## TlBiS2 (R-3m): reaching a set band gap by adjusting pressure

I am looking for the pressure at which the band gap of TlBiS2 (R-3m) comes to 1.14 eV (within 0.01 eV), using GLLB-SC in GPAW 26.7.0. Before these calculations, the structures had been relaxed with r2SCAN. I have set up calculations at 0, 0.5, 1, 1.5 and 2 GPa only. Settings between these values are not possible.

At 0 GPa I get 1.27 eV. Since the first value, taken at one end of the available settings, was too high, the remaining candidates all lie on a single side. Next comes 0.5 GPa, and it gives 1.20 eV. The linear estimate from the last two runs is about 0.93 GPa. At 1 GPa, the nearest setting I can use, the result is 1.14 eV. With that, the target of 1.14 eV is met within the tolerance, after three runs in total.